Which share of Se replaced by S gives AlAgSe2 (I-42d) the mean nearest-neighbour distance we want?

Calculations with MS2, run in VASP, are used here to find the share of Se replaced by S that brings the mean nearest-neighbour distance of AlAgSe2 (I-42d) to 2.333 Å within 0.006 Å. Here the choice is restricted: a run can be set up at 0, 50, 75 and 100 %, but nowhere else.

The first run, at 75 %, gives 2.346 Å. The value is above the target. With a single point the direction is unclear, so the next run is at 0 %, giving 2.456 Å. That move led away from the target. Turning around, a run at 100 % yields 2.329 Å. Close enough: the search is complete. For exactly 2.333 Å, interpolation between the runs gives a setting of about 94.1 %.